The lattice parameter c of Mg5ZnO6 (C2/m) as a function of share of Mg replaced by Au: work so far

Using PET-OMat-S in UPET, we search for the share of Mg replaced by Au that brings the lattice parameter c of Mg5ZnO6 (C2/m) to 6.1381 Å, accepting any result within 0.0040 Å. The calculations can be done at 0, 6.67, 10 and 20 % and at no other settings.

Our first calculation was done at 20 %. It gives 6.4242 Å. The first run already used the setting at the end of the range, and its value came out too high. Only settings on one side remain, so the next run used 10 %, which gave 6.1487 Å. The change went the right way but fell short. Moving on to 0 % gives 6.0389 Å. Between 0 % and 10 % the value passes the target, so we tried 6.67 % next. The result is 6.1305 Å. No available setting meets the tolerance. The neighbours 6.67 % and 10 % bracket the target of 6.1381 Å, yet both miss it. Of the two, 6.67 % comes closest with 6.1305 Å, and interpolating linearly between them puts the target near 8.1 %.